The question here is which of 9 crystals of three elements has a bulk modulus of 269.87 GPa, within 6.00 GPa. I calculated the bulk modulus for one candidate at a time with PET-OMAD-S in UPET. For each candidate, the mean nearest-neighbour distance was already available from earlier calculations. These values are as follows.

| candidate | structure | mean nearest-neighbour distance (Å) |
|---|---|---|
| LaAuSb2 | P4/nmm | 3.034 |
| LaGa3Pt | I4mm | 2.610 |
| HgAl2Se4 | spinel | 2.573 |
| Mg2HfB6 | R-3m | 2.010 |
| NbMoB4 | Immm | 1.978 |
| GaInS3 | P6_3/mmc | 2.449 |
| YGaSn | P-62m | 2.791 |
| Mg6HgTe7 | R3m | 2.790 |
| NaAg4Sb2 | R-3m | 2.858 |

In earlier results for crystals of three elements, those with a larger mean nearest-neighbour distance mostly had a lower bulk modulus. I relied on this when choosing the next candidate. A first calculation for Mg6HgTe7 gave 40.14 GPa. With the result too low, a smaller mean nearest-neighbour distance was called for, and NbMoB4 (1.978 Å) came next, giving 273.07 GPa. With this result inside the tolerance, this crystal is the one sought, found after two runs.